The question here is which of 11 sulfur-doped crystals has a change in volume per atom of 5.0 % to within 0.2 %. We calculate the change in volume per atom candidate by candidate with PBEsol, using the unnamed plane-wave code.

The distance to the site's neighbours of each candidate is known from earlier calculations and is listed below.

<table>
<tr><th>candidate</th><th>crystal structure</th><th>defect</th><th>mean distance to neighbours (Å)</th></tr>
<tr><td>Ta2F</td><td>Fmmm</td><td>S-doped, cell of 36 atoms</td><td>2.2680</td></tr>
<tr><td>BaRuO3</td><td>P6_3/mmc</td><td>S-doped, cell of 30 atoms</td><td>2.2533</td></tr>
<tr><td>PdSe2</td><td>Pa-3</td><td>S-doped, cell of 24 atoms</td><td>2.4539</td></tr>
<tr><td>CaV2O5</td><td>Pmmn</td><td>S-doped, cell of 32 atoms</td><td>2.0973</td></tr>
<tr><td>Hf5Te4</td><td>I4/m</td><td>S-doped, cell of 27 atoms</td><td>2.6743</td></tr>
<tr><td>BaWO4</td><td>I4_1/a</td><td>S-doped, cell of 24 atoms</td><td>2.1902</td></tr>
<tr><td>PbSe2</td><td>I4/mcm</td><td>S-doped, cell of 24 atoms</td><td>2.2510</td></tr>
<tr><td>Ti4C3N</td><td>R-3m</td><td>S-doped, cell of 32 atoms</td><td>2.3101</td></tr>
<tr><td>ScTaC2</td><td>R-3m</td><td>S-doped, cell of 28 atoms</td><td>2.4236</td></tr>
<tr><td>Zr3InN2</td><td>P6_3/mmc</td><td>S-doped, cell of 36 atoms</td><td>2.4558</td></tr>
<tr><td>VO2</td><td>P4_2/mnm</td><td>S-doped, cell of 24 atoms</td><td>2.2265</td></tr>
</table>

We are guided by earlier results for sulfur-doped crystals, in which a larger distance to the site's neighbours mostly came with a smaller change in volume per atom.

First in line is S-doped Ti4C3N. Its change in volume per atom is 3.4 %.

Being below the target, this calls for a candidate with a smaller distance to the site's neighbours. S-doped VO2, at 2.2265 Å, gives 5.0 %.

That result lies within the tolerance, which makes this crystal the one sought. The search took two runs in total.